## Finding the pressure that gives ScGa2InO6 (P3m1) a target band gap

I searched for the pressure that gives ScGa2InO6 (P3m1) a band gap of 2.104 eV, accepting a deviation of 0.010 eV. All runs used PBEsol with FLEUR. Please keep in mind that only 0, 2, 4 and 6 GPa can be computed. Intermediate settings are not accessible.

At 2 GPa, the calculation gives 2.036 eV.

Too low, but with only one run the direction is unknown. A run at 4 GPa gave 2.110 eV.

With the result inside the tolerance, the search stops at this point.